**A crystal with a prescribed shear modulus from among crystals that contain gallium**

The question here is which of 17 crystals that contain gallium has a shear modulus of 62.52 GPa, to within 3.00 GPa. I calculated the shear modulus of the candidates one after another with PBEsol, using the unnamed plane-wave code. Earlier calculations provide the formation energy for each of the candidates. These values are collected in the table below.

| candidate | structure | formation energy (eV/atom) |
|---|---|---|
| GaCu2BSe4 | I-4 | -0.28 |
| Al5GaAs3P3 | Cm | -0.47 |
| AlGa2In3As3P3 | Cm | -0.25 |
| V2GaC | R-3m | -0.53 |
| Ga3InTe2S4 | Cm | -0.54 |
| TaNbGa2O8 | I-42d | -2.38 |
| Ga2SiS | I-42d | -0.27 |
| BaMgGa | P4/nmm | -0.33 |
| AlGa3InAs5 | R3m | -0.30 |
| GaIn3P4 | Cm | -0.24 |
| Ga3AlAs4 | P-4m2 | -0.34 |
| TaGaN2 | P3m1 | -0.53 |
| Y2GaInO6 | P-6m2 | -2.70 |
| ZnAlGaO4 | Imma | -2.27 |
| AlGa3Sb4 | P-4m2 | -0.12 |
| Al2Ga4AsP5 | Pmm2 | -0.44 |
| AlGa2In3N6 | P3m1 | -0.34 |

Among crystals that contain gallium, a higher formation energy has in earlier calculations mostly gone together with a lower shear modulus, and I relied on this to choose the next candidate.

The search opened with TaNbGa2O8, which yielded 51.25 GPa. The value falls short of the target. I therefore chose a candidate with a lower formation energy, namely Y2GaInO6 (-2.70 eV/atom), and obtained 64.42 GPa. This agrees with 62.52 GPa within the tolerance, so no further candidates needed to be examined.